The question here is which biaxial strain in the (001) plane brings the band gap of ZnS (zinc blende) to 2.715 eV, with a tolerance of 0.003 eV. The runs were done with r2SCAN in VASP. Runs are possible only at the following settings: -0.8, 0, +0.8 and +1.6 %.

We start at +1.6 % and obtain 2.575 eV.

Starting from an extreme setting gave a value that is too low. That leaves settings on one side only, and the next run, with 0 %, gives 2.713 eV.

The result lies within the tolerance, and the search is done after two runs.